The question is at which biaxial strain in the (100) plane the maximum zone-centre phonon frequency without LO shift of LiTaO3 (Cmcm) reaches 909.2 cm⁻¹, within 1.0 cm⁻¹. Calculations with PET-OMAD-S in UPET 0.3.1 answer it. Only the settings -3, -2, -1 and 0 % are available for runs.

At 0 %, the first run gives 883.2 cm⁻¹. Run 1 used the outermost setting. The value was below the target. Settings past this end do not exist. The search therefore continues inward with -1 %. This run gives 890.3 cm⁻¹.

By a straight line through the last two points, the target lies near -3.7 %. -3 % is the nearest setting available. It yields 909.2 cm⁻¹. The condition is fulfilled. No further runs are needed.